## Biaxial strain in the (110) plane required for a given maximum zone-centre phonon frequency without LO shift of ZrSiO4 (F-43m)

Question: at which biaxial strain in the (110) plane does the maximum zone-centre phonon frequency without LO shift of ZrSiO4 (F-43m) reach 1064 cm⁻¹, within 1 cm⁻¹? Calculations with PBEsol in VASP 6.6.1 are used to answer it. Runs are possible only at the following settings: -1.5, -1, -0.5 and 0 %.

Run 1 is made at 0 %. Result: 1054 cm⁻¹. Because the starting setting lies at the edge of the range and its result is too low, the remaining settings all lie on one side. Of these, -0.5 % is run next and yields 1059 cm⁻¹. Fitting a straight line to the last two results puts the target near -1.00 %. The run is made at -1 %, the nearest available setting, and gives 1064 cm⁻¹. This is within the tolerance of the target, and the search stops after three runs.